Among 9 copper vacancies in crystals that contain oxygen, one was sought with a defect formation energy of 1.202 eV, within 0.040 eV. The PBEsol calculations, run in Quantum ESPRESSO, took one candidate at a time.

Previous calculations supplied the starting point, namely the outward shift of the neighbours of each candidate, listed here.

| candidate | crystal structure | defect | mean outward shift of neighbours (Å) |
|---|---|---|---|
| Ba2CuClO2 | R-3m | Cu vacancy, cell of 23 atoms | 0.3 |
| InCuO2 | P6_3/mmc | Cu vacancy, cell of 31 atoms | 0.1 |
| GaInCu2O4 | P-3m1 | Cu vacancy, cell of 31 atoms | 0.1 |
| ScIn2Cu3O6 | C2/m | Cu vacancy (site 1 of 2), cell of 35 atoms | 0.0 |
| CuCrO2 | C2/m | Cu vacancy, cell of 31 atoms | 0.1 |
| Cu2O | R-3m | Cu vacancy (4-fold site), cell of 23 atoms | 0.0 |
| KCuO | I4/mmm | Cu vacancy, cell of 35 atoms | 0.3 |
| GaCuO2 | P6_3/mmc | Cu vacancy, cell of 31 atoms | 0.0 |
| CuAuO | Cmme | Cu vacancy, cell of 23 atoms | −0.2 |

Previous calculations on copper vacancies in crystals that contain oxygen had shown a tendency for the defect formation energy to be higher when the outward shift of the neighbours was larger. That tendency guided which candidate came next. First came the Cu vacancy in ScIn2Cu3O6, and its defect formation energy turned out to be 1.143 eV. That was too low, so the next candidate had a larger outward shift of the neighbours: the Cu vacancy in InCuO2, with 0.1 Å. It gave 1.199 eV. With that result, the search had found its crystal after two runs.